### Screening of crystals that contain boron for a target formation energy

Among 13 crystals that contain boron, we seek a crystal whose formation energy equals -0.74 eV/atom to within 0.04 eV/atom. Candidates are calculated one after the other with rSCAN, using VASP.

The volume per atom of each candidate is known from earlier calculations and is listed in the following table.

| candidate | volume per atom (Å³) |
|---|---|
| ScB3N4 (P-43m) | 7.79 |
| AlBN2 (P-4m2) | 8.03 |
| AlBPN (Pmm2) | 11.08 |
| GaBP2 (P-4m2) | 15.60 |
| Ta2MoB6 (R-3m) | 9.02 |
| AlBN2 (P3m1) | 8.18 |
| B6Sb3AsP2 (P31m) | 15.13 |
| AlBP2 (P-4m2) | 15.79 |
| TaMo2B6 (R-3m) | 8.90 |
| ScB12 (Fm-3m) | 7.75 |
| AlB3N4 (P-43m) | 6.94 |
| AlBN2 (Cm) | 8.07 |
| TaVB4 (Immm) | 8.53 |

Earlier results for crystals that contain boron show that those with a larger volume per atom mostly have a higher formation energy. This guides the choice of the next candidate.

For AlBN2 (P3m1), the first candidate, the calculation gives -1.16 eV/atom. Being below the target, the result points to a crystal with a larger volume per atom. For AlBPN, with 11.08 Å³, the calculation gives -0.43 eV/atom. The last two results, connected by a straight line, point to a volume per atom of about 9.85 Å³. The next candidate is therefore Ta2MoB6, whose volume per atom of 9.02 Å³ is closest. Its result is -0.54 eV/atom. The value lies above the target. Choosing a smaller volume per atom, the next candidate is TaVB4 at 8.53 Å³, giving -0.72 eV/atom. The crystal thus meets the target of -0.74 eV/atom, and no further candidate is examined.